## Density of InSe (C2/m) as a function of share of Se replaced by S

At which share of Se replaced by S does the density of InSe (C2/m) reach 6.003 g/cm³, within 0.040 g/cm³? Calculations with rev-vdW-DF2 in VASP answer this. We can run at 0, 25, 50, 75 and 100 %. No other settings are possible.

At 25 %, the first run yields 5.811 g/cm³. This is too low. One run does not show which way to go. A second run at 50 % gives 5.592 g/cm³. By a linear estimate, the target lies at about 3 %. The next run is at 0 %, the nearest available setting. It yields 6.030 g/cm³. This falls within the tolerance of the target value, 6.003 g/cm³. The search ends after three runs.